Among 12 crystals of space group R3m that contain tellurium, the search looks for a minimum direct gap of 1.118 eV, allowing 0.020 eV. Each candidate is calculated separately with r2SCAN+D4 in VASP. Each candidate has a mean nearest-neighbour distance from earlier calculations. These are listed below.

| candidate | mean nearest-neighbour distance (Å) |
|---|---|
| InTe | 2.82 |
| BiSbTe2Se | 3.02 |
| Sb2TeSe2 | 2.90 |
| BiSbTe3 | 3.06 |
| GaTe | 2.55 |
| Sb2Te2Se | 2.95 |
| ZnCdTe2 | 2.69 |
| Zn2Cd2Te3Se | 2.62 |
| Sb2TeSeS | 2.86 |
| Cd2TeSe | 2.70 |
| InBiTe3 | 3.00 |
| BiSbTe2S | 2.93 |

Earlier results for crystals of space group R3m that contain tellurium show that those with a larger mean nearest-neighbour distance mostly have a smaller minimum direct gap. This guides the choice of candidates. The first candidate is BiSbTe2S. Its minimum direct gap comes out as 1.086 eV. Too low. A crystal with a smaller mean nearest-neighbour distance is chosen, Sb2TeSe2 (2.90 Å), and gives 0.555 eV. Contrary to the rule of thumb, Sb2TeSe2 lies further from the target. Factors other than the mean nearest-neighbour distance play a part. The search goes on. Since the value is below the target, the search moves to a smaller mean nearest-neighbour distance. GaTe, at 2.55 Å, yields 1.112 eV. This matches 1.118 eV within the tolerance. The search ends here.